Which of 10 crystals of three elements has a density of 5.989 g/cm³, within 0.200 g/cm³, is determined by calculating the density of one candidate at a time with SevenNet-l3i5 in SevenNet.

The following table lists the mean atomic mass, already known, for each candidate.

| candidate | structure | mean atomic mass (u) |
|---|---|---|
| AlInO3 | P6_3/mmc | 38.0 |
| CsTlI2 | P-3m1 | 147.8 |
| LuGaO3 | R3 | 58.5 |
| Pb2SeS | P4/nmm | 131.4 |
| Zr6NiSn2 | P-62m | 93.7 |
| Al4CuRu | R-3m | 45.4 |
| MnCoP | P-62m | 48.3 |
| HfWN2 | P-6 | 97.6 |
| Si3GeO8 | P3m1 | 23.7 |
| Si2SnO6 | C222 | 30.1 |

The selection relies on a trend seen in earlier results for crystals of three elements: a higher mean atomic mass mostly accompanies a higher density.

The search begins with HfWN2, which gives 13.831 g/cm³.

Since the value exceeds the target, the search moves to a lower mean atomic mass and takes Si3GeO8 (23.7 u). Its result is 2.167 g/cm³.

A straight line through the last two results places the target at a mean atomic mass of about 47.9 u. Of the remaining candidates, MnCoP comes closest, at 48.3 u, and gives 7.113 g/cm³.

A linear estimate from the last two results puts the target near a mean atomic mass of 42.7 u. The nearest remaining candidate is Al4CuRu (45.4 u), which yields 4.466 g/cm³.

The mean atomic mass of the wanted crystal is expected to lie between 45.4 u and 48.3 u, according to the results to date and the rule that guided the search. No untried candidate falls within these bounds, so the search ends here. The closest value, 7.113 g/cm³, was obtained for MnCoP.